Finding a crystal with a given Debye temperature among crystals that contain selenium

Task: find which of 16 crystals that contain selenium had a Debye temperature of 200.8 K, within 6.0 K. The Debye temperature was calculated with PET-MAD-S 1.6 in UPET, one candidate at a time.

For each candidate the volume per atom had been calculated before. The table gives these values.

| candidate | volume per atom (Å³) |
|---|---|
| Sn2Pb2SeS3 (P4/mmm) | 26.517 |
| Ba2CdSe2F2 (P-4m2) | 25.098 |
| In6Se7 (P2_1/m) | 26.264 |
| In4Se3S (Pm-3m) | 24.576 |
| Zn3CdSeS3 (Cm) | 21.755 |
| Mg2Zn4Se3S3 (P3m1) | 22.191 |
| MgHgTeSe (P3m1) | 31.531 |
| LuAgSeS (I4_1md) | 22.161 |
| CsKPt4Se6 (R3m) | 27.574 |
| CuAgHgSnSe4 (I-4) | 26.410 |
| MgZn3HgSe5 (R3m) | 24.763 |
| SnPb5TeSe5 (P3m1) | 30.164 |
| Mg5SeS4 (R3m) | 23.403 |
| MgZnSe2 (Pmc2_1) | 24.532 |
| Zn3CdTe2Se2 (Fmm2) | 27.042 |
| Ge4Te3Se (C2/m) | 25.573 |

Earlier results for crystals that contain selenium showed that those with a larger volume per atom mostly had a lower Debye temperature. This guided the choice of candidates. Run 1 was on CuAgHgSnSe4. The Debye temperature came to 179.7 K. Too low, so a crystal with a smaller volume per atom was taken next: Ba2CdSe2F2 (volume per atom 25.098 Å³). It gave 241.2 K. From a straight line through the last two points, the target lay at a volume per atom of about 25.960 Å³. In6Se7, at 26.264 Å³, was the closest match left, and it gave 198.8 K. That matched the target of 200.8 K within the tolerance, and the search among crystals stopped here.